In this example we want to find the share of As replaced by Sb at which the lattice parameter b of Ga2InAs2P (Imm2) comes to 12.62 Å, within 0.03 Å. We answer this with calculations using r2SCAN in VASP 6.6.1. Only 0, 25, 50, 75 and 100 % are available as settings for the runs, and any answer must be chosen from among them.

Our first calculation, at 0 %, yields 12.15 Å. Since the first run sat at the edge of the available settings and its value was too low, all remaining candidates lie on one side. Of these, 50 % comes next, and it gives 12.44 Å. Using a straight line through the last two points, we estimate that the target lies at about 81 %. The run at 75 %, the nearest available setting, yields 12.60 Å. That result is close enough to the target, 12.62 Å, and the search ends after three runs.

All the runs from this walk-through are gathered in the next table, listed from first to last.

| share replaced (%) | b (Å) |
|---|---|
| 0 | 12.15 |
| 50 | 12.44 |
| 75 | 12.60 |